We want the surface energy of Al2NiAg (R3m) to be 1.267 J/m², give or take 0.001 J/m². The setting we change is the thickness of a film with (11-20) faces. Each run is a PBE calculation in SIESTA 5.4.2. Only a fixed set of settings can be run: 4.3, 5.7, 7.1 and 8.6 Å.

The first run, at 7.1 Å, gives 1.264 J/m². Too low. We do not yet know which way the setting should move. A second run at 8.6 Å gives 1.222 J/m². The value moved away from the target. We turn around and try 5.7 Å. It gives 1.267 J/m². This is close enough to the target of 1.267 J/m², and we stop after three runs.